## Setting the mean nearest-neighbour distance of SnSiO4 (Cmmm) by adjusting the pressure

The question here is at which pressure the mean nearest-neighbour distance of SnSiO4 (Cmmm) reaches 1.8331 Å, to within 0.0010 Å. We answer it with PBE calculations in the unnamed plane-wave code. The runs are restricted to 0, 2, 4 and 8 GPa. No other settings can be used.

Starting at 0 GPa, the result is 1.8534 Å. The value so far is too high. Since pressure usually brings the atoms closer together, the next run moves to 2 GPa, which gives 1.8480 Å. From a straight line through the last two runs, the target should lie near 7.5 GPa. A run at 8 GPa, the nearest setting on offer, gives 1.8330 Å. This meets the target of 1.8331 Å within the tolerance, so no further runs are needed.